Finding the strain along [0001] under uniaxial stress that gives Li2SnN2 (P-3m1) the right volume per atom

At what strain along [0001] under uniaxial stress does Li2SnN2 (P-3m1) arrive at a volume per atom of 10.106 Å³, give or take 0.006 Å³? The search below answers this with PBEsol calculations in Quantum ESPRESSO 7.5. Runs are available at 0, +0.5, +1 and +1.5 % and at no other settings.

Starting at +0.5 %, the calculation returns 10.034 Å³. It is known that stretching a crystal usually gives it more volume. Since the value found so far is too low, the search shifts accordingly to +1 %, where the result is 10.071 Å³. Fitting a straight line to the last two points puts the target near +1.47 %. At +1.5 %, the nearest setting available, the result is 10.108 Å³. This result is close enough to the target of 10.106 Å³, and the search stops.